This search goes through 15 crystals of space group P4/mmm that contain tungsten to find one with a transverse speed of sound of 2.94 km/s, within 0.08 km/s. Candidates are calculated one by one with PET-MAD-S 1.6, using UPET. For every candidate, the mean atomic mass is already known. It is listed in the table below.

```
candidate  mean atomic mass (u)
TiIr2W                      154
W3MoO12                      52
CsWN2F                       73
KWN2F                        54
TaWGe4                      109
NbW3                        161
CuIr2W                      158
WMoO6                        47
RbWN2F                       63
TiAl2W                       71
TiAl6W                       49
CrWO6                        41
Al5PtW2                      87
HfWO4                        71
TaW2Mo3                     139
```

Among crystals of space group P4/mmm that contain tungsten, a higher mean atomic mass mostly goes with a lower transverse speed of sound, as earlier results show. We use this to choose among the candidates.

The first candidate is WMoO6. Its transverse speed of sound comes out as 4.51 km/s. The value exceeds the target, so a crystal with a higher mean atomic mass comes next. For TaW2Mo3, with 139 u, the result is 2.63 km/s. Too low. Following the rule of thumb, we pick Al5PtW2, with a lower mean atomic mass of 87 u. The result is 2.92 km/s. The result lies within the tolerance around the target, which makes this crystal the answer to the search.